The aim is to find the biaxial strain in the (001) plane at which the product of resistivity and mean free path of NbC (rock salt) reaches 7.24 ×10⁻¹⁶ Ω m², within 0.01 ×10⁻¹⁶ Ω m². Calculations with PBEsol in the unnamed plane-wave code answer this. Runs were possible only at the settings 0, +1, +2 and +3 %.

At 0 %, the calculation yields 7.10 ×10⁻¹⁶ Ω m².

Since the first setting lies at one end of the range, a result that is too low leaves only one side open. The search moves to +2 %. This run gives 7.24 ×10⁻¹⁶ Ω m². The result is within the tolerance. No further runs are needed.